To establish the strain along a shortest lattice vector under uniaxial stress at which the mean nearest-neighbour distance of GeSe (single layer) equaled 2.486 Å to within 0.001 Å, a series of PBEsol calculations was run in GPAW. Only the settings 0, +1.5, +3 and +6 % were available for the calculations.

We started at 0 % and obtained 2.504 Å. An extreme setting was used first, and its result was too high. This left settings on one side only. Of these, +1.5 % was calculated next, with a result of 2.500 Å. A linear estimate based on the last two runs gave about +6.7 %, and the next calculation was made at the nearest setting, +6 %. It gave 2.486 Å. This met the target of 2.486 Å within the tolerance, completing the search after three runs.